This search runs through 8 crystals of space group P4/mbm, one AM05 calculation in SIESTA 5.4.2 at a time, until a volume per atom of 11.37 Å³, within 0.50 Å³, turns up. Below, each candidate appears with its known mean atomic mass.

```
candidate  mean atomic mass (u)
Ti2TaSi2                  66.57
Li2Ge5                    53.86
Ti2WSi2                   67.15
Li2Pb5                   149.98
Ca3In2                    69.97
LiTaO3                    47.18
Li2Sn5                    86.78
Li2Ga5                    51.79
```

In earlier results for crystals of space group P4/mbm, candidates whose mean atomic mass is higher mostly have a volume per atom that is larger. This guides which one the search tries. We begin with Li2Pb5, which gives 26.69 Å³. Too high. We turn to Ca3In2, whose mean atomic mass is lower at 69.97 u, and obtain 30.97 Å³. Against expectation, Ca3In2 takes the result further from the target. The mean atomic mass clearly does not settle everything, and the search goes on. Since the value lies above the target, we choose LiTaO3 for its lower mean atomic mass, 47.18 u. Its result is 11.34 Å³. The result meets the target of 11.37 Å³, so this crystal is the answer.